# Tuning the mean nearest-neighbour distance of HfWN2 (P-6) by biaxial strain in the (10-10) plane

The aim was to find the biaxial strain in the (10-10) plane at which the mean nearest-neighbour distance of HfWN2 (P-6) reached 2.081 Å, within 0.001 Å. This was done with r2SCAN calculations in VASP 6.6.1. Runs were possible at -1.6, -0.8, 0, +0.8 and +1.6 % and at no intermediate or further settings.

A first run was made at −1.6 % and gave 2.079 Å.

At this stage the result was too low. It is known that stretching a crystal usually moves its atoms apart, so the search moved to 0 %. There the value was 2.091 Å.

The target lay between the results at −1.6 % and 0 %, so the next run was made at −0.8 %, which gave 2.085 Å.

No setting met the tolerance. The neighbouring settings −1.6 % and −0.8 % bracketed the target of 2.081 Å, and the nearer result came from −1.6 %, at 2.079 Å. Linear interpolation between them placed the target at about −1.33 %.